# The biaxial strain in its plane that gives Bi2Te3 (single layer) a chosen minimum direct gap

The task is to find a biaxial strain in its plane for Bi2Te3 (single layer). At that biaxial strain in its plane, the minimum direct gap should be 1.328 eV, within 0.010 eV. Calculations with SCAN in GPAW answer this. The settings at which a calculation may be performed are restricted to -1, 0, +1 and +2 %.

The first run is at 0 %. It gives 1.408 eV. This is too high. One run does not show which way to go. So the second run is at -1 %. It gives 1.464 eV. The last two runs give a straight line. That line hits the target at roughly +1.4 %. So the next run is at +1 %. It yields 1.350 eV. The direction was right. The step was too short. So +2 % is next, and it gives 1.293 eV. Here the search stops without success. The results for +1 % and +2 % lie on either side of 1.328 eV. No setting sits between these two. Neither result falls within the tolerance. Of the two, +1 % is closer, giving 1.350 eV. A linear estimate places the target near +1.4 %.